We want to find the biaxial strain in its plane at which the electron affinity of GeSe (single layer) comes to 3.528 eV, to within 0.020 eV, and use r2SCAN calculations in GPAW for this purpose. The atomic positions and cell shapes had already been relaxed with PBEsol before the present calculations. Runs exist for -3, -1.5, 0, +1.5 and +3 % and for no other settings, so the question has to be answered on this grid.

Our first run is at +1.5 %. It gives 3.394 eV.
This value lies below the target. One run alone does not tell us in which direction to go, so we try +3 % next and obtain 3.522 eV.
Since this lies within the tolerance, no further runs are needed. In total the search took two runs.